A crystal with a chosen minimum direct gap among crystals that contain zirconium

Using LDA in CP2K 2026.2, the minimum direct gap was calculated for one candidate at a time, to find which of 10 crystals that contain zirconium reaches 2.83 eV, within 0.06 eV. Below, each candidate is listed with its mean nearest-neighbour distance as found in earlier calculations.

```
candidate,structure,mean nearest-neighbour distance (Å)
ZrS2,P4_2/nmc,2.52
ZrTiCo2As2,P-4m2,2.42
ZrTiSn2O6,Fm-3m,2.12
ZrSeS,P3m1,2.57
ZrPbN2,P3m1,2.11
ZrTiO4,Cmmm,1.97
ZrTiGe2O6,I4mm,1.94
Zr2TiO6,P-3m1,2.09
ZrTiO4,P2/c,1.93
Zr3TiSe2O6,Pm,2.09
```

The choice is guided by earlier results for crystals that contain zirconium. In these, crystals with a larger mean nearest-neighbour distance mostly have a smaller minimum direct gap.

A first calculation for Zr3TiSe2O6 yields a minimum direct gap of 0.96 eV.

That is too low, so a crystal with a smaller mean nearest-neighbour distance comes next: ZrTiO4 (P2/c), with a mean nearest-neighbour distance of 1.93 Å. It gives 2.79 eV.

This crystal is the one we were looking for, so the search stops here.